Finding the share of Ga replaced by Al that gives GaInN2 (P3m1) a prescribed volume per atom

The question to be answered is at which share of Ga replaced by Al the volume per atom of GaInN2 (P3m1) reaches 12.903 Å³, within 0.020 Å³. It is answered by calculations with PBEsol in the unnamed code. Only a limited set of settings is available for the calculations, namely 0, 33.3, 66.7 and 100 %.

The first run, at 33.3 %, gives 13.222 Å³. The value exceeds the target, but one run does not show which way to go. A further run at 66.7 % is made, and 13.057 Å³ is obtained. The linear estimate from the last two runs is about 98 %. Since 100 % is the nearest available setting, it is chosen, and it gives 12.895 Å³. This is within the tolerance, and the search is ended.